For SnSe (single layer) we search for the biaxial strain in its plane that gives an ionisation energy of 4.441 eV within 0.030 eV. Each run is a PBE calculation in Quantum ESPRESSO. The setup allows runs at -2, -1, 0, +1 and +2 % and at nothing in between.

Our first setting is 0 %. It gives 4.362 eV. Too low, but one point says nothing about the direction. A second run at -1 % gives 4.220 eV. A linear estimate from the last two runs points to about +0.6 %. We run at the closest available setting, +1 %, and get 4.502 eV. Between the neighbouring settings 0 % and +1 % the result passes through 4.441 eV, but neither run lands within the tolerance. The nearest is +1 % with 4.502 eV. A straight line between the two results puts the crossing at about +0.6 %. No setting is found.

Below is the full list of runs, in the same order as they were made.

\begin{tabular}{lr}
\hline
strain (\%) & ionisation energy (eV) \\
\hline
0 & 4.362 \\
-1 & 4.220 \\
1 & 4.502 \\
\hline
\end{tabular}